### MgZnO2 (Pm): finding the biaxial strain in the (001) plane that gives the wanted strain normal to the plane

I wanted the biaxial strain in the (001) plane at which MgZnO2 (Pm) has a strain normal to the plane of 0.28 %, to within 0.05 %. To find it, I ran PET-OMat-S in UPET 0.3.1. The only settings available for runs are -1, -0.5, +0.5 and +1 %.

First run: +1 %, result -0.54 %.

The result so far is too low. Since a crystal that is stretched in a plane usually gets thinner across it, I moved to -0.5 %, which gives 0.28 %. That is within the tolerance, so the search ends here.